### Searching crystals of space group Cm for a crystal with a given estimated Vickers hardness

The task is to find which of 13 crystals of space group Cm has an estimated Vickers hardness of 9.2 GPa, within 0.3 GPa. The estimated Vickers hardness is calculated for one candidate at a time with SevenNet-l3i5 in SevenNet 0.13.0.

Earlier calculations provide the bulk modulus for the candidates as follows.

| candidate | bulk modulus (GPa) |
|---|---|
| Al6PN5 | 166 |
| Ga4InSb5 | 27 |
| Al4InSb5 | 43 |
| AlGa5P3N3 | 84 |
| AlGa5P5N | 82 |
| AlGa2InSb2As2 | 48 |
| Ga2In3Sb3As2 | 42 |
| AlGa2InSbAs3 | 53 |
| AlGa4SbAs3P | 61 |
| AlGa2As2P | 67 |
| AlGa5AsN5 | 132 |
| AlGaIn4As5P | 55 |
| Al3GaInAs5 | 60 |

Earlier results for crystals of space group Cm show that those with a higher bulk modulus mostly have a higher estimated Vickers hardness. The search uses this to choose the next candidate.

Calculation of AlGaIn4As5P comes first and gives 3.9 GPa. The result is too low, so the next candidate has a higher bulk modulus: AlGa5AsN5, with 132 GPa. It gives 9.1 GPa. This crystal is the one that was looked for, and the search ends after two runs.